The question is which of 13 films with (10-10) faces has an ionisation energy of 5.780 eV, within 0.080 eV. I calculated candidates one at a time using LDA in CP2K. I used structures that had already been relaxed with PBE.

I collected the band gap of the candidates from earlier calculations in this table:

| candidate | crystal structure | film | band gap (eV) |
|---|---|---|---|
| ZnO(10-10) | wurtzite | 11.4 Å | 0.9 |
| Na3Sb(10-10) | P6_3/mmc | 4.6 Å | 0.4 |
| Zn3Si2GeN6(10-10) | P31m | 4.7 Å | 1.0 |
| Sc2AlN3(10-10) | P-3m1 | 10.8 Å | 0.9 |
| Si(10-10) | P6_3/mmc | 10.0 Å, H-capped | 0.8 |
| TiSiC2(10-10) | P6_3mc | 14.0 Å | 0.5 |
| SiC(10-10) | P6_3mc | 8.0 Å, H-capped | 2.8 |
| Mg2Zn3SnSe3S3(10-10) | P31m | 12.1 Å | 1.4 |
| PbS(10-10) | P6_3mc | 14.2 Å | 0.5 |
| BP(10-10) | wurtzite | 13.8 Å | 0.5 |
| GaN(10-10) | wurtzite | 5.6 Å | 1.8 |
| Sc2InN3(10-10) | P-3m1 | 8.4 Å | 0.3 |
| Al5InN6(10-10) | P31m | 4.8 Å | 1.7 |

Earlier results for films with (10-10) faces show that those with a larger band gap mostly have a higher ionisation energy. I used this to guide the choice.

I started with Mg2Zn3SnSe3S3(10-10), which gives 5.105 eV.

Since the result is below the target, I picked GaN(10-10), with a larger band gap of 1.8 eV. Its result is 6.082 eV.

The linear estimate from the last two points gives a band gap of about 1.7 eV. Of the remaining crystals, Al5InN6(10-10) comes closest at 1.7 eV, with 5.827 eV.

This crystal fits the target within the tolerance, and I stopped the search after three runs.